Which share of Te replaced by Se gives TiSn3Te4S4 (C2/m) a density of states near the Fermi level of 0.34 states/eV per atom, within 0.01 states/eV per atom, is the question here, and calculations with r2SCAN in GPAW settle it. Runs are available at 0, 25, 50 and 75 % and at no other settings.

We begin at 25 % and obtain 0.28 states/eV per atom. We need a second point to find the direction, as the result is too low. At 50 %, the calculation yields 0.24 states/eV per atom.

Since the last step points in the wrong direction, the search switches to 0 % on the other side. It gives 0.34 states/eV per atom. The value now falls within the tolerance, which ends the search after three runs.